Candidates for a given effective hole mass from crystals that contain bromine

The question is which of 10 crystals that contain bromine has an effective hole mass of 0.30 mₑ, within 0.04 mₑ. The effective hole mass is calculated one candidate at a time with PBEsol in VASP 6.6.1.

Earlier calculations give the minimum direct gap for every candidate. The following table lists them.

| candidate | structure | minimum direct gap (eV) |
|---|---|---|
| K2SnPbIBr5 | Pmmm | 0.570 |
| Cs2AgAsBr6 | Fm-3m | 1.785 |
| Tl3IBr2 | P-6m2 | 1.607 |
| CsPbBrCl2 | P4/mmm | 1.525 |
| CsTiTlBr6 | P3m1 | 1.490 |
| Cs2Pb2Br5Cl | Fmm2 | 1.685 |
| Cs4Br3Cl | Im-3m | 4.543 |
| NaAg2IBr2 | P3m1 | 1.241 |
| Cs2Ge2Br3Cl3 | Cm | 0.745 |
| CsPbBr2Cl | P4/mmm | 1.482 |

Earlier results for crystals that contain bromine show that those with a larger minimum direct gap mostly have a larger effective hole mass. This trend guides the choice of candidates. We start with Cs2Pb2Br5Cl. The calculation gives 0.22 mₑ. The value is below the target. The next candidate needs a larger minimum direct gap. Cs2AgAsBr6 has 1.785 eV and gives 0.32 mₑ. The tolerance is met by this crystal. The search took two runs in total.